The aim is to find, among 11 crystals of space group Pm-3m, one with a volume per atom of 26.745 Å³, within 0.700 Å³. Candidates are calculated one at a time with WC in GPAW 26.7.0. For every candidate, the mean atomic mass is known in advance:

| candidate | mean atomic mass (u) |
|---|---|
| Ca3PbO | 68.7 |
| LaB6 | 29.1 |
| Mg3ZnO4 | 25.3 |
| Mn3AlC | 40.8 |
| LaGa6 | 79.6 |
| Mg8SiGe3 | 36.7 |
| Sc3InN | 52.7 |
| Sr3PbO | 97.2 |
| Sr3SnO | 79.5 |
| Ba3PbO | 127.0 |
| GaFe3N | 50.3 |

For crystals of space group Pm-3m, earlier results indicate that the volume per atom is mostly larger where the mean atomic mass is higher, which informs the choice of candidate.

Starting with Mg8SiGe3, the volume per atom comes out as 21.450 Å³. Since the result is too low, Sc3InN is chosen for its higher mean atomic mass (52.7 u). It gives 17.207 Å³. Sc3InN moved the result away from the target. Mean atomic mass is evidently not the only factor, and the search continues. LaGa6 follows, as its mean atomic mass of 79.6 u is higher and the last result was too low. The result is 28.810 Å³. Using a straight line through the last two results, the target mean atomic mass is about 74.8 u. Among the remaining candidates Sr3SnO is closest, at 79.5 u, and yields 26.565 Å³. The search is complete, since this crystal's result is within the tolerance.